For Ga2O3 (R-3c), the share of Ga replaced by Al is varied until the calculated mean nearest-neighbour distance equals 1.92 Å within 0.01 Å. All runs use PBE in VASP 6.6.1. Calculations are available only at the settings 0, 25, 50, 75 and 100 %.

The first run, at 75 %, gives 1.89 Å. The first result falls short of the target. To learn which way the value changes, a second run is made at 25 %, and it yields 1.93 Å. The run at 25 % gives 1.93 Å, which is close enough to 1.92 Å. The search ends after two runs. An interpolation between the calculated points places the exact value of 1.92 Å at roughly 37.5 %.